# Reaching a set mean nearest-neighbour distance in SiGeO4 (Cmmm) by adjusting the strain along [100] under uniaxial stress

At which strain along [100] under uniaxial stress does the mean nearest-neighbour distance of SiGeO4 (Cmmm) come to 1.8336 Å, within 0.0010 Å? Calculations with PBE in VASP 6.6.1 answer this. No values are stored for settings other than -2, -1, 0, +1 and +2 %.

The first run, at 0 %, gives 1.8235 Å. It is known that stretching a crystal usually moves its atoms apart. With the current value too low, the next setting is +2 %, and it gives 1.8343 Å. This is within the tolerance, so the search ends here. By interpolation, the setting for exactly 1.8336 Å is about +1.87 %.